## Determination of the strain along the line at right angles to a shortest lattice vector under uniaxial stress that gave GaS (single layer) the wanted band gap

The task was to find the strain along the line at right angles to a shortest lattice vector under uniaxial stress at which the band gap of GaS (single layer) reached 3.615 eV, within 0.030 eV. This was determined with PBE0@PBE calculations in GPAW. Structural relaxation had been done separately, with PBE. Runs were restricted to 0, +1.5, +3 and +6 %.

At 0 %, the initial run yielded 3.950 eV. The search started from an end setting, where the value was found to be too high. This left settings on one side only. +1.5 % followed and yielded 3.789 eV. By linear estimate from the two latest runs, the target lay near +3.1 %. The next run used +3 % and gave 3.616 eV. This satisfied the target value, 3.615 eV, within the tolerance. The search was stopped after three runs.